### Finding a crystal with a given band gap among films that contain aluminium

I wanted to find which of 13 films that contain aluminium has a band gap of 3.897 eV, within 0.100 eV, calculating the band gap for one candidate at a time with PBEsol in GPAW 26.7.0. The mean nearest-neighbour distance of each candidate is known from earlier calculations and is listed below.

```
candidate         crystal structure    film  mean nearest-neighbour distance (Å)
Ti2AlSi3(010)                  Amm2   5.4 Å                                2.560
AlCo(10-10)                    R-3m   3.9 Å                                2.348
AlGa3Sb4(11-20)                P3m1   4.3 Å                                2.602
Al3Ga2Sb5(11-20)                R3m   4.3 Å                                2.612
Al4Cu(010)                     Immm   7.7 Å                                2.656
Al2CO(11-20)                  P-6m2   3.5 Å                                1.908
Al3CuAg(11-20)                 P3m1   8.4 Å                                2.528
Ba3Al2Si2(010)                 Immm  12.5 Å                                2.896
BaAlSi(11-20)                 P-6m2   8.6 Å                                2.784
LiAlS2(11-20)                  P3m1   7.5 Å                                2.233
Al4GaAs5(010)                  Imm2  10.1 Å                                2.446
Al4As3P(010)                     Cm   9.9 Å                                2.397
AlPO4(100)                      I-4  10.1 Å                                1.585
```

I guide the choice by a trend seen in earlier results for films that contain aluminium: those with a larger mean nearest-neighbour distance mostly have a smaller band gap.

I began with Al3CuAg(11-20), whose band gap I calculated as 0.000 eV.

Since the value falls short of the target, I took AlPO4(100), whose mean nearest-neighbour distance is smaller at 1.585 Å. The result was 3.915 eV.

That matches the target of 3.897 eV within the tolerance, so this is the crystal I was after.